The aim is to locate the biaxial strain in the (0001) plane for which MgZnO2 (R3m) has a strain normal to the plane of −0.9 %, accurate to 0.2 %, and LAMMPS 22 Jul 2025 calculations at the rigid-ion Morse level serve this purpose. Only the settings -2.4, -1.2, +1.2 and +2.4 % are accessible to the calculations, which restricts the comparison to these points.

A calculation at +2.4 % provides the starting value of −2.0 %. The result so far was too low, and since a crystal that is stretched in a plane usually gets thinner across it, the next run used +1.2 %, which gave −1.0 %. With −1.0 % at +1.2 %, the target of −0.9 % is met after two runs.